At which pressure does the mean nearest-neighbour distance of LaTaP2Cl2 (R-3m) reach 2.56 Å, within 0.01 Å? This is answered by calculations with PBE in CP2K. Only the settings 0, 2, 4 and 6 GPa can be computed.

A first calculation at 0 GPa gives 2.61 Å. So far the value is too high. It is known that pressure usually brings the atoms closer together. The search therefore moves to 4 GPa, with the result 2.58 Å. A straight line through the last two runs reaches the target at about 6.7 GPa. The nearest available setting is 6 GPa, which gives 2.56 Å. Since this value is within the tolerance, no further run is needed. In total, the search took three runs.